At which pressure does the maximum zone-centre phonon frequency without LO shift of K3Bi (Fm-3m) reach 124 cm⁻¹, within 1 cm⁻¹? Calculations with PBEsol in VASP answer this. Only a discrete set of settings can be examined here, namely 0, 0.5, 1 and 1.5 GPa.

At 0 GPa, the starting point, the result is 112 cm⁻¹. A value that is too low at the very edge of the range leaves only one side to search. Of the settings on that side, 0.5 GPa comes next. It gives 116 cm⁻¹. A linear estimate from the last two runs places the target near 1.50 GPa. We take the nearest available setting, 1.5 GPa, and obtain 124 cm⁻¹. With this result inside the tolerance, the search is complete. It took three runs.